At which pressure does CuPd (CsCl type) have a mean nearest-neighbour distance of 2.601 Å, within 0.003 Å? The calculations below, done with MACE-MPA-0 in MACE 0.3.16, answer this. Runs are possible only at 0, 3, 6 and 12 GPa.

The first run, at 0 GPa, gives 2.618 Å. The value so far is too high. Since pressure usually brings the atoms closer together, the next run was 6 GPa, which gave 2.585 Å.

A straight line through the last two runs reaches the target at about 3.1 GPa. The nearest available setting is 3 GPa, which gives 2.601 Å. This meets the target of 2.601 Å within the tolerance, and the search stops after three runs.

For reference, the full list of runs, oldest first:

| pressure (GPa) | mean nearest-neighbour distance (Å) |
|---|---|
| 0 | 2.618 |
| 6 | 2.585 |
| 3 | 2.601 |